The goal is a crystal with an ionisation energy of 5.4 eV, within 0.1 eV, from a pool of 9 films that contain antimony. Calculations with r2SCAN+D3(BJ)-ATM, run in the unnamed plane-wave code, check the candidates one by one. Each candidate's band gap has been calculated before. The values are as follows.

```
candidate         crystal structure    film  band gap (eV)
GaInSb2(100)                 Pmn2_1   8.9 Å           0.89
AlInSbAs(11-20)                P3m1   6.6 Å           1.05
Ga2SbP(11-20)                   R3m   8.3 Å           1.15
In4CdSb4S(11-20)                R3m   6.8 Å           0.66
RbSbF6(11-20)                   R-3  11.6 Å           6.31
Ga2SbAs(11-20)                 P3m1   6.3 Å           0.71
AgSbS(100)                     Pnma   6.2 Å           0.57
Ga2BSbAs2(11-20)               P3m1   3.9 Å           1.53
BSbO4(110)                 I4_1/amd   6.7 Å           2.10
```

Within films that contain antimony, earlier results link a larger band gap to a higher ionisation energy in most cases. That link steers the choice.

Calculated first, In4CdSb4S(11-20) yields an ionisation energy of 4.9 eV. The result lies below the target. We move to a crystal with a larger band gap, AlInSbAs(11-20) (1.05 eV), and get 5.3 eV. This is the crystal the search was looking for, found after two runs.